## Finding the pressure that gives H3C5 (P2_1/c) the wanted lattice parameter c

At which pressure does H3C5 (P2_1/c) have a lattice parameter c of 6.2102 Å? We accept a deviation of 0.0200 Å. The calculations use HSE06+D3 in VASP. Only the settings 0, 2, 4 and 6 GPa can be used for the runs.

The search starts at 0 GPa, with a result of 6.4804 Å. So far the result is too high. We use a known fact here: pressure usually shortens the lattice parameters. This points to 4 GPa, which gives 6.2195 Å. This lies within the tolerance. The search took two runs.